Target: a maximum zone-centre phonon frequency without LO shift of 296.41 cm⁻¹, within 7.00 cm⁻¹, among 11 crystals that contain sulfur. Candidates are run one by one with rev-vdW-DF2 in CP2K 2026.2.

Candidates and their mean nearest-neighbour distance, known from earlier calculations:

```
candidate          mean nearest-neighbour distance (Å)
MoSeS (P-6m2)                                   2.4821
Pt2SnS6 (P-3m1)                                 2.4768
Ti2Se3S (P3m1)                                  2.5338
Pb2SeS (Amm2)                                   2.8059
TaMoSe2S2 (P-6m2)                               2.5100
HfSeS (P-3m1)                                   2.6124
As2Te2S (R3m)                                   2.7847
HfSnSe2S2 (P2/m)                                2.6206
Nb2SnS6 (P-3m1)                                 2.5213
TaSeS (P-6m2)                                   2.5423
TaPtSnS6 (P3m1)                                 2.4944
```

Among crystals that contain sulfur, a larger mean nearest-neighbour distance has mostly gone with a lower maximum zone-centre phonon frequency without LO shift in earlier results, and the choice follows this. As2Te2S is run first and yields 216.27 cm⁻¹. To bring the value up, HfSeS follows, whose mean nearest-neighbour distance of 2.6124 Å is smaller. Result: 314.04 cm⁻¹. On a straight line through the last two points, the target lies near a mean nearest-neighbour distance of 2.6435 Å. HfSnSe2S2 (2.6206 Å) is nearest and yields 292.36 cm⁻¹. With this result the search is complete: this crystal meets 296.41 cm⁻¹.